This search runs through 9 crystals that contain tin to find a mean nearest-neighbour distance of 2.866 Å, allowing 0.030 Å. Calculations with MACE-MPA-0 in MACE are done for one crystal at a time.

Listed below is the mean atomic mass, already available, for each candidate.

```json
[
  {"candidate": "TiVCo4Sn2 (P4/mmm)", "mean atomic mass (u)": 71},
  {"candidate": "Ni2Cu3AgSn2 (R3m)", "mean atomic mass (u)": 82},
  {"candidate": "CoCu2Au3Sn6 (P-3m1)", "mean atomic mass (u)": 124},
  {"candidate": "CaZrSnPbO6 (F-43m)", "mean atomic mass (u)": 55},
  {"candidate": "SnSiO4 (I-4)", "mean atomic mass (u)": 35},
  {"candidate": "GeSnTe2 (R-3m)", "mean atomic mass (u)": 112},
  {"candidate": "K2BaSnO4 (C2/m)", "mean atomic mass (u)": 50},
  {"candidate": "Si2GeSnSe8 (P3)", "mean atomic mass (u)": 73},
  {"candidate": "BaSrTiSnO6 (Pmmm)", "mean atomic mass (u)": 49}
]
```

Among crystals that contain tin, a higher mean atomic mass has mostly gone with a larger mean nearest-neighbour distance in earlier results. The choice of candidates follows this. The first candidate is CaZrSnPbO6. Its mean nearest-neighbour distance comes out as 2.230 Å. This is too low, so a crystal with a higher mean atomic mass is next: GeSnTe2, with 112 u. It gives 3.064 Å. The result exceeds the target. The next candidate should have a lower mean atomic mass, and Ni2Cu3AgSn2, at 82 u, is chosen. It yields 2.602 Å. No crystal was found. The mean atomic mass sought lies between 82 u and 112 u, according to the results obtained and the rule that directed the search. There is no untried candidate within these bounds. Of the crystals computed in three runs, GeSnTe2 came closest, with 3.064 Å.